Candidates are drawn from 15 films with (100) faces, and for each in turn the electron affinity is calculated with HSE06@PBE in GPAW. The aim is a value of 0.779 eV, within 0.100 eV. The calculations start from structures relaxed beforehand with PBE. Values of the band gap from earlier calculations are given for each candidate in the table below.

| candidate | crystal structure | film | band gap (eV) |
|---|---|---|---|
| CsLiBr2(100) | P4/nmm | 10.5 Å | 5.356 |
| GaIn2AsP2(100) | Imm2 | 4.2 Å | 2.453 |
| GaInAsP(100) | Pmn2_1 | 4.1 Å | 2.404 |
| LiSiNO(100) | Pca2_1 | 10.5 Å | 5.024 |
| Al2GaP3(100) | I-4m2 | 3.9 Å | 3.017 |
| ZrHfO4(100) | Pmmn | 5.4 Å | 4.414 |
| MgBe2Pb2S5(100) | C2/m | 19.3 Å | 1.019 |
| Na5I2Cl3(100) | C2/m | 18.4 Å | 4.461 |
| BaClF(100) | P4/nmm | 6.6 Å | 5.985 |
| KClO3(100) | Pnma | 13.8 Å | 6.910 |
| Ta2O5(100) | Cmmm | 7.7 Å | 4.401 |
| SrZnPF(100) | – | 8 Å, Zn at the surface | 2.003 |
| AlIn2AsP2(100) | Imm2 | 4.2 Å | 2.588 |
| SiO2(100) | – | 13 Å, O at the surface | 6.533 |
| AlGa2SbAs2(100) | Imm2 | 8.4 Å | 1.318 |

For films with (100) faces, earlier calculations indicate that the electron affinity is mostly smaller where the band gap is larger. The selection of candidates follows this trend. GaIn2AsP2(100) is taken first. Its electron affinity is 3.315 eV. The value lies above the target, so SiO2(100), whose band gap of 6.533 eV is larger, is calculated next, giving 3.406 eV. With SiO2(100), the search moves away from the target despite the rule of thumb, indicating that more than the band gap matters. With the result above the target, KClO3(100) follows, having a band gap of 6.910 eV, which is larger. Its result is 0.724 eV. That result is within the tolerance, and this crystal is therefore the one sought.